**Which of the crystals that contain germanium meets a target formation energy?**

Using the unnamed code at the PBEsol level, we calculate the formation energy of 8 crystals that contain germanium one at a time until a value of -0.24 eV/atom, within 0.03 eV/atom, is found. The candidates are listed below together with their volume per atom, as obtained in earlier calculations.

| candidate | structure | volume per atom (Å³) |
|---|---|---|
| TaNbGe | I4/mmm | 17.0 |
| GaInGe | P6_3/mmc | 22.0 |
| Zr2TaGe2 | P4/mbm | 17.9 |
| CoNi3Ge4 | R3 | 12.4 |
| CuGeSN | P6_3mc | 19.6 |
| HfNbGe4 | F222 | 16.5 |
| HfSi5Ge6 | C2 | 22.5 |
| Co2Ni2SiGe | P-6m2 | 10.8 |

Earlier results for crystals that contain germanium indicate that those with a larger volume per atom mostly also have a higher formation energy, and this trend guides the choice of candidates. The search starts with CuGeSN, yielding 0.67 eV/atom. With the value too high, a smaller volume per atom is sought, and CoNi3Ge4 (12.4 Å³) is selected. It returns -0.24 eV/atom. Agreement with -0.24 eV/atom is achieved within the tolerance, identifying this crystal as the one sought.